## The density of crystals of space group P3m1 and the search for a target value

This section identifies which of 12 crystals of space group P3m1 has a density of 9.330 g/cm³, within 0.100 g/cm³. We calculated candidates one by one with PET-MAD-S 1.6+D3(BJ) in UPET 0.3.1. The table gives the mean atomic mass, known beforehand for all candidates.

```
candidate,mean atomic mass (u)
AlCuTe2,86.43
Zn2Cd2TeSe2S,84.15
GaAl3N4,25.84
MgIBr,77.04
Al3Ga2InAs6,65.40
Zn2Be2SeS3,40.49
GaIn3N4,58.78
Cd2PCl,72.81
Ge2SeS3,53.40
W4Te3Se5,126.08
WMoSe2S2,83.64
ZrPbN2,81.61
```

For crystals of space group P3m1, earlier results show that the density is mostly higher where the mean atomic mass is higher. The search made use of this. For GaAl3N4, the first candidate, the density is 4.065 g/cm³. The value is too low. The next candidate, AlCuTe2, has a higher mean atomic mass of 86.43 u and gives 5.302 g/cm³. The result falls short of the target. W4Te3Se5, with its higher mean atomic mass of 126.08 u, gives 9.361 g/cm³. The result is within the tolerance, so the search ends with this crystal after three runs.